## Searching films with (11-20) faces for a target ionisation energy

Among 8 films with (11-20) faces, which reaches an ionisation energy of 4.9 eV to within 0.1 eV? Calculations with GPAW at the PBEsol level, one crystal at a time, decide it. Prior to these runs, each structure was relaxed with PBE. From earlier calculations, the candidates have the following band gaps:

| candidate | crystal structure | film | band gap (eV) |
|---|---|---|---|
| BeTe(11-20) | wurtzite | 14.0 Å | 2.06 |
| SiC(11-20) | wurtzite | 6.2 Å, H-capped | 3.28 |
| GaBSb2(11-20) | R3m | 8.1 Å | 0.37 |
| GaInBiAs(11-20) | R3m | 8.9 Å | 0.55 |
| AlGa2P3(11-20) | P3m1 | 7.8 Å | 1.27 |
| GaAlN2(11-20) | P3m1 | 6.3 Å | 2.20 |
| AlGaSbP(11-20) | R3m | 4.1 Å | 1.64 |
| Al2O3(11-20) | R3m | 10.6 Å | 3.25 |

The choice is guided by earlier results for films with (11-20) faces: where the band gap is larger, the ionisation energy is mostly higher.

For GaAlN2(11-20), the first candidate, the result is 5.9 eV.

Too high. Next is GaInBiAs(11-20), with the smaller band gap of 0.55 eV, giving 4.4 eV.

The last two results, joined by a straight line, suggest a band gap of roughly 1.10 eV. The remaining candidate nearest to it, AlGa2P3(11-20) at 1.27 eV, yields 5.5 eV.

After three runs, the search stops without a find. Going by the results and the search rule, the band gap should be between 0.55 eV and 1.27 eV, and none of the remaining candidates has a value in that range. The closest was GaInBiAs(11-20), with 4.4 eV.